# Adjusting strain along [001] under uniaxial stress to reach a set transverse strain in SiO2 (C2/c)

For SiO2 (C2/c), the strain along [001] under uniaxial stress was sought at which the transverse strain equalled -0.171 % to within 0.010 %. The runs used PBEsol in Quantum ESPRESSO. Only the settings -1.6, -0.8, +0.8 and +1.6 % were available for the runs.

At -0.8 %, the first run gave -0.109 %. Being too high, the first result alone did not indicate which way to move. A second run at -1.6 % gave -0.178 %. This value was accepted as within the tolerance, which ended the search.